At which strain along [100] under uniaxial stress does the minimum direct gap of La2Mn2Se2O3 (I4/mmm) come to 1.487 eV, within 0.005 eV? Calculations with r2SCAN in VASP 6.6.1 answer this. The data set covers -3, -2, -1 and 0 % and no intermediate settings.

The search opens with a run at 0 %, which gives 1.580 eV.

Starting from an end of the range produced a value that was too high, so all remaining candidates lie on one side. Next in line is -1 %, with a result of 1.548 eV.

By a linear estimate from the last two runs, the target lies at about -2.9 %. Running at -3 %, the nearest available setting, gives 1.485 eV.

This is within the tolerance, so the search ends here.